Finding the biaxial strain in the (001) plane that gives MgF2 (rutile) a target volume per atom

The study seeks the biaxial strain in the (001) plane at which MgF2 (rutile) has a volume per atom of 10.75 Å³, within 0.01 Å³. We run PBEsol in VASP 6.6.1 to find it. Runs are available at -1, -0.5, 0, +0.5 and +1 % and at no other setting.

At 0 %, the first calculation yields 10.89 Å³. The value so far is too high. Since stretching a crystal usually gives it more volume, the search moves to −0.5 %, which gives 10.82 Å³. The last two runs define a straight line that hits the target at about −1.00 %. We calculate at the nearest available setting, −1 %, which gives 10.75 Å³. That meets the target of 10.75 Å³ within the tolerance, and the search stops after three runs.